Biaxial strain in the (0001) plane as a handle on the density of MoSe2 (P6_3/mmc)

For MoSe2 (P6_3/mmc), we want the biaxial strain in the (0001) plane that gives a density of 7.383 g/cm³ within 0.030 g/cm³. Calculations with PBE+D3(BJ) in VASP settle this. The set of possible settings is limited to -2.4, -1.2, 0, +1.2 and +2.4 %.

Starting at +1.2 %, we get 6.986 g/cm³. The current result is too low. We know that stretching a crystal usually lowers its density, so we move to 0 %, and the value there is 7.120 g/cm³. A straight line through the last two runs reaches the target at about -2.4 %. The nearest available setting is -2.4 %, which gives 7.399 g/cm³. That is within the tolerance, which ends the search after three runs.